The question is which of 16 crystals of space group R3m has a minimum direct gap within 0.20 eV of 3.15 eV. Calculations with PBE0@PBE in GPAW are made for one candidate after another. The structures were not relaxed at the level used here. They were relaxed beforehand with PBE. The candidates and their known mean atomic masses are listed below.

```
candidate	mean atomic mass (u)
MgCdTeS	74.09
CaBi2O4	74.58
MgPbSeS	85.63
Mg2PBr	39.87
KBrO3	33.40
CsLiNb2O6	42.17
GaAlP2	39.66
K2ZrAlBO6	27.56
SrSnO2	59.58
Li2ZrAlBO6	21.72
NaAgIBr	84.42
Na2ZrAlBO6	24.64
Ge2SiN4	32.77
BiSb	165.37
AlInP2	50.94
CsLaNF	76.21
```

Within crystals of space group R3m, earlier results show a trend. Those whose mean atomic mass is higher mostly have a minimum direct gap that is smaller. This trend guides which candidate is taken next.

The first calculation is for MgCdTeS. It yields a minimum direct gap of 2.13 eV.

Being below the target, this calls for a candidate with a lower mean atomic mass. AlInP2, at 50.94 u, gives 2.79 eV.

A straight line through the last two points indicates a mean atomic mass of about 38.31 u, and GaAlP2, whose mean atomic mass of 39.66 u is the nearest among the rest, returns 3.20 eV.

This crystal is therefore the one that was sought.